# Selecting one of the crystals of space group R3 by its volume per atom

In this section, 13 crystals of space group R3 were searched for one with a volume per atom of 10.617 Å³ to within 0.500 Å³. The runs were made one after another with PBE in Quantum ESPRESSO 7.5. The values of the mean atomic mass, known in advance for each candidate, are collected below.

| candidate | mean atomic mass (u) |
|---|---|
| CsNaPb2F6 | 68.4 |
| Ni3RuSi4 | 48.7 |
| CsInPb2F6 | 77.6 |
| Ti3InO6 | 35.4 |
| NaLiTaNbSe6 | 77.8 |
| Al3Ga3WO12 | 35.0 |
| Ba3Al3SiGe2H3 | 55.8 |
| Al3GaO6 | 24.7 |
| La2YScO6 | 50.8 |
| Ti2FeRuO6 | 34.9 |
| Cr2BiPO6 | 44.0 |
| ScTiBi2O6 | 60.7 |
| AlFeBi2O6 | 59.7 |

Previous results had indicated that, among crystals of space group R3, a higher mean atomic mass usually meant a larger volume per atom, and candidates were chosen with this in view.

The first candidate was NaLiTaNbSe6, whose volume per atom came out at 23.763 Å³.

As the value was above the target, Ti3InO6 was calculated next, having a lower mean atomic mass, 35.4 u. It gave 11.338 Å³.

A linear estimate from the last two results placed the target near a mean atomic mass of 32.9 u. The closest remaining candidate was Ti2FeRuO6, with 34.9 u, which gave 10.479 Å³.

This crystal was therefore the one sought, and the search ended after three runs.